# Searching crystals of space group P2_1/c for a target minimum direct gap

Which of 10 crystals of space group P2_1/c has a minimum direct gap of 0.89 eV, within 0.10 eV? The minimum direct gap is calculated for one candidate at a time. The calculations use PBEsol in SIESTA 5.4.2. A separate method was used for the structures. They were relaxed with PBE first.

For each candidate, the mean atomic mass is known in advance. It is shown below.

```
candidate,mean atomic mass (u)
NaSb,72
HfSnO4,60
TaNO,70
HfSe2,112
Sr2ZnWO6,52
LuTaO4,70
K2SnBr6,75
ZrO2,41
HfO2,70
TiO2,27
```

Earlier results for crystals of space group P2_1/c show a trend. Those with a higher mean atomic mass mostly have a smaller minimum direct gap. This guides the choice.

The search begins with HfSnO4. The minimum direct gap is 2.15 eV. The result is above the target. A crystal with a higher mean atomic mass is needed. K2SnBr6 has a mean atomic mass of 75 u, and it gives 1.71 eV. The last two results define a straight line. That line meets the target at a mean atomic mass near 103 u. So HfSe2 is next, at 112 u. It yields 0.88 eV. This meets the target. The crystal is HfSe2, with 0.88 eV.